## Electron affinity of AlN (wurtzite) and the thickness of a film with (11-20) faces required for a given value

The electron affinity of AlN (wurtzite) is to be brought to 3.098 eV, within 0.010 eV, by adjusting the thickness of a film with (11-20) faces. Each run is a PBE calculation in GPAW 26.7.0. Results can be obtained at 6.3, 7.8, 9.4 and 11 Å and at no other setting.

The initial run is made at 11 Å and gives 2.841 eV. The search began at the end of the range. That first value was too low. So the remaining settings all lie on one side. Next comes 9.4 Å, which gives 2.898 eV.

The change was in the right direction but too small, and 7.8 Å, further along, is tried next, giving 2.980 eV. Since the last step helped but fell short, the setting is taken further, to 6.3 Å, where the result is 3.092 eV. This falls within the tolerance of the target, so the search ends.

The following table gives every run, in the sequence in which it was performed.

\begin{tabular}{lr}
\hline
thickness (Å) & electron affinity (eV) \\
\hline
11 & 2.841 \\
9.4 & 2.898 \\
7.8 & 2.980 \\
6.3 & 3.092 \\
\hline
\end{tabular}